Screening crystals that contain zirconium for a target longitudinal speed of sound

We sought, among 10 crystals that contain zirconium, a crystal with a longitudinal speed of sound of 6.5 km/s to within 0.1 km/s. Candidates were calculated one after another with SevenNet-0 using SevenNet 0.13.0. The mean nearest-neighbour distance of each candidate, known from earlier calculations, is listed in the following table.

<table>
<tr><th>candidate</th><th>structure</th><th>mean nearest-neighbour distance (Å)</th></tr>
<tr><td>Zr2Hf2NbN5</td><td>C2/m</td><td>2.22</td></tr>
<tr><td>MgZr2O5</td><td>Cmcm</td><td>2.05</td></tr>
<tr><td>ZrMoN2</td><td>Pmm2</td><td>2.23</td></tr>
<tr><td>ZrHf3Se8</td><td>Pmm2</td><td>2.73</td></tr>
<tr><td>Ba2ZrPbO6</td><td>P4/mmm</td><td>2.31</td></tr>
<tr><td>ZrHfNbN3</td><td>P3m1</td><td>2.24</td></tr>
<tr><td>ZrTiVN3</td><td>I4mm</td><td>2.08</td></tr>
<tr><td>Sr2ZrTaO6</td><td>P4/mmm</td><td>2.22</td></tr>
<tr><td>Zr3TiSe8</td><td>Amm2</td><td>2.59</td></tr>
<tr><td>ZrTaCl6</td><td>Fm-3m</td><td>2.45</td></tr>
</table>

The choice of candidates was guided by earlier results for crystals that contain zirconium, in which a larger mean nearest-neighbour distance mostly goes with a lower longitudinal speed of sound.

The search started with ZrTiVN3, whose longitudinal speed of sound comes out as 7.8 km/s. Since the result is too high, ZrHfNbN3, whose mean nearest-neighbour distance is larger at 2.24 Å, was calculated next, giving 6.5 km/s. The result lies within the tolerance, and this crystal is therefore the one sought.